The question here is which of 12 crystals of two elements has a band gap of 1.4 eV, within 0.2 eV. The band gap is calculated one candidate at a time with DD-RSH-CAM in VASP 6.6.1. For the relaxation of the crystal structures, r2SCAN+rVV10 was used, a different method from the one behind these values. For every candidate, the mean atomic mass is already available, as shown below.

```
candidate  structure  mean atomic mass (u)
Se2C          rutile                  56.7
WSe2        P6_3/mmc                 113.9
GeS             Pnma                  52.3
BN             P-6m2                  12.4
CO2           rutile                  14.7
GeSe            Pnma                  75.8
SnO             Pbcm                  67.4
CS2           rutile                  25.4
BN               R3m                  12.4
SnSe            Pnma                  98.8
BN          P6_3/mmc                  12.4
HfS2       CdI2 type                  80.9
```

Among crystals of two elements, the band gap has mostly been found to decrease as the mean atomic mass becomes higher in earlier results, so this helped decide which candidate to try next. For the first candidate, BN (P-6m2), the calculated band gap is 6.9 eV. This is too high, so the next candidate has a higher mean atomic mass: GeSe, with 75.8 u. It gives 1.3 eV. With this value inside the tolerance, this crystal is the one that was looked for.